Which of the point defects in crystals that contain indium has the wanted change in volume per atom

Which of 8 point defects in crystals that contain indium has a change in volume per atom of -1.3 %, within 0.2 %? The change in volume per atom is calculated for one candidate at a time with PBE+D3(BJ) in Quantum ESPRESSO.

Earlier calculations give the distance to the site's neighbours of each candidate, as listed below.

| candidate | crystal structure | defect | mean distance to neighbours (Å) |
|---|---|---|---|
| GaIn3TeSe3 | P3m1 | I-doped, cell of 32 atoms | 2.838 |
| In3Ag7 | P3m1 | 16.7% Sn | 3.022 |
| Ga3In3As5P | P3m1 | 20% C | 2.260 |
| GaIn3Te4 | P3m1 | Pb-doped, cell of 32 atoms | 2.986 |
| In2SeS | Pm | As-doped, cell of 32 atoms | 2.610 |
| GaInSe2 | P6_3mc | 25% P, −1.5% biaxial strain in the (0001) plane | 2.303 |
| Ga6In2Se5S3 | P3m1 | 16.7% Cd | 2.623 |
| In4Se3S | P3m1 | Br-doped, cell of 32 atoms | 2.884 |

Earlier results for point defects in crystals that contain indium show that those with a larger distance to the site's neighbours mostly have a larger change in volume per atom. This rule guides the choice of the next candidate.

Candidate 1 is Ga6In2Se5S3 with 16.7% Cd, with a calculated change in volume per atom of 0.6 %.

This is too high, so the next candidate should have a smaller distance to the site's neighbours. We take GaInSe2 with 25% P, whose distance to the site's neighbours is 2.303 Å. It gives -3.9 %.

To raise the result, we choose a larger distance to the site's neighbours. The candidate As-doped In2SeS (2.610 Å) gives 0.2 %.

The search stops after three runs without a result. According to the results so far and the guiding rule, the distance to the site's neighbours of the wanted crystal should lie between 2.303 Å and 2.610 Å. No candidate left untried lies within this interval. The closest value came from As-doped In2SeS: 0.2 %.